### A crystal of specified formation energy from crystals that contain titanium

Among 13 crystals that contain titanium, one with a formation energy of −0.4657 eV/atom, within 0.0600 eV/atom, is sought. Candidates are calculated one at a time with PET-OMat-S in UPET.

For each candidate, the mean nearest-neighbour distance from earlier calculations is as follows.

| candidate | structure | mean nearest-neighbour distance (Å) |
|---|---|---|
| TiNbRu2 | Heusler | 2.7137 |
| NaTiNCl | R3m | 2.3469 |
| ZrTiVC2 | R3m | 2.1362 |
| TiTa3N2 | P3m1 | 2.1651 |
| Ti2Ga | P6_3/mmc | 2.6551 |
| Ti2NbN3 | P-3m1 | 2.1409 |
| Zr2TiMoB8 | Pmmm | 2.0156 |
| TiSiC2 | Cm | 1.9346 |
| TiNb3Al2Cu6 | P-3m1 | 2.6296 |
| TiNb | CsCl type | 2.8342 |
| TiCuIrW | P4mm | 2.6154 |
| Ti3CN2 | C2/m | 2.1272 |
| BaTiPt4 | F-43m | 2.8877 |

Earlier results for crystals that contain titanium show that a larger mean nearest-neighbour distance mostly goes with a higher formation energy. This guides the choice among the candidates. The first candidate is BaTiPt4, with a formation energy of −0.3681 eV/atom. Too high. Next is TiNbRu2, whose mean nearest-neighbour distance is smaller at 2.7137 Å, giving −0.4467 eV/atom. The result is within the tolerance, and this crystal is the one sought.